This search looks for the share of Se replaced by S at which the mean nearest-neighbour distance of NbMoSe4 (single layer) hits 2.4737 Å to within 0.0060 Å, using PBEsol as implemented in VASP 6.6.1. Runs are possible only at 0, 25, 50, 75 and 100 %.

Starting point: 75 %, which gives 2.4279 Å. Too low, but one point says nothing about the direction. A second run at 25 % gives 2.4775 Å. This is within the tolerance, and the search is complete after two runs.